This entry documents a search for the biaxial strain in the (0001) plane at which MoN2 (P-6m2) attains a band gap of 0.85 eV (tolerance 0.01 eV), using r2SCAN in VASP 6.6.1. Results exist for the settings 0, +0.75, +1.5 and +2.25 % only. Intermediate settings were not computed.

The run at +1.5 %, the first of the series, gives 0.89 eV. The result lies above the target. To establish the direction, a second calculation is performed at +0.75 %, which yields 0.97 eV. As the previous step increased the distance from the target, the next run is at +2.25 %, on the opposite side. It yields 0.82 eV. No setting meets the tolerance. The target of 0.85 eV lies between the results for the neighbouring settings +1.5 % and +2.25 %, but neither is close enough. The closer of the two is +2.25 %, with 0.82 eV. A straight line between the two results reaches the target at about +1.93 %.